The aim is to identify, among 14 crystals of space group P6/mmm, a crystal with a basal-plane thermal expansion coefficient at 300 K within 0.50 ×10⁻⁶/K of 12.00 ×10⁻⁶/K. The basal-plane thermal expansion coefficient at 300 K is obtained with PBEsol in VASP 6.6.1 for a single candidate at a time.

The shear modulus of each candidate, known from earlier calculations, is listed in the table below.

| candidate | shear modulus (GPa) |
|---|---|
| LuB2 | 183.7 |
| CaZn5 | 46.9 |
| Ti | 64.4 |
| YZn5 | 58.5 |
| CaHg2 | 20.6 |
| YB2 | 161.0 |
| TiB2 | 269.6 |
| InNi | 57.5 |
| LaGa2 | 56.6 |
| YGa2 | 58.6 |
| SrGa2 | 34.3 |
| CaPt5 | 84.5 |
| VB2 | 256.9 |
| TaAl2 | 53.2 |

Within crystals of space group P6/mmm, earlier calculations show that a smaller basal-plane thermal expansion coefficient at 300 K mostly accompanies a higher shear modulus. Candidates are chosen with this in mind.

The first candidate is Ti, for which the basal-plane thermal expansion coefficient at 300 K comes out as 10.70 ×10⁻⁶/K. The value lies below the target. The search therefore turns to CaZn5, whose shear modulus of 46.9 GPa is lower, and obtains 23.66 ×10⁻⁶/K. On a linear estimate from the two most recent results, the target corresponds to a shear modulus near 62.6 GPa. The closest remaining candidate is YGa2, at 58.6 GPa. Its result is 11.62 ×10⁻⁶/K. Since this result is within the tolerance, the crystal in question is the one looked for.